At which shear strain between [0001] and [1-100] does the mean nearest-neighbour distance of Ti3V3Al2C4 (P3m1) come to 2.1800 Å, within 0.0007 Å? We answer this with MACE-MPA-0 runs in MACE. The setup allows runs at 0, +0.75, +1.5 and +2.25 % and at no other settings.

Starting point 0 %. Result: 2.1847 Å. The value from the first run, at an end of the range, is too high. The search therefore continues on the remaining side with +0.75 %, and the result is 2.1800 Å. The value is close enough to 2.1800 Å, so the search closes after two runs.